Using CP2K at the PBE level, we search for the pressure that brings the band gap of ZrGeO4 (I-4m2) to 2.826 eV within 0.020 eV. Within this study, simulations are restricted to 0, 2, 4, 6 and 8 GPa.

A first calculation at 0 GPa returns 2.594 eV. Starting from the outermost setting produced a result that was too low. This leaves one side of the range, and 2 GPa is tried next, giving 2.677 eV.

From a straight line through the two latest results, the target lies near 5.6 GPa. We use 6 GPa, the closest setting, and obtain 2.833 eV. The result agrees with the target of 2.826 eV within the tolerance, and the search is complete.